Among 9 crystals of space group I4_1/a, one is sought whose maximum zone-centre phonon frequency without LO shift equals 220.1 cm⁻¹ to within 30.0 cm⁻¹. Candidates are calculated one by one with SevenNet-l3i5 in SevenNet.

The table lists the volume per atom of each candidate, taken from earlier calculations.

```
candidate	volume per atom (Å³)
HfGeSe4	23.61
CaTeO4	13.69
BiAsS4	23.31
NbAlO4	10.02
HfGeS4	19.74
HfGeO4	10.57
AuReO4	15.24
KBrO4	17.62
BiAsSe4	26.73
```

Among crystals of space group I4_1/a, a larger volume per atom has mostly gone with a lower maximum zone-centre phonon frequency without LO shift in earlier results. The choice of candidates follows this. The search starts with KBrO4, which gives 856.5 cm⁻¹. The value lies above the target. Next comes BiAsSe4, which has a larger volume per atom, namely 26.73 Å³, and gives 204.6 cm⁻¹. BiAsSe4 gives 204.6 cm⁻¹ and satisfies the requirement. In total, two runs were made.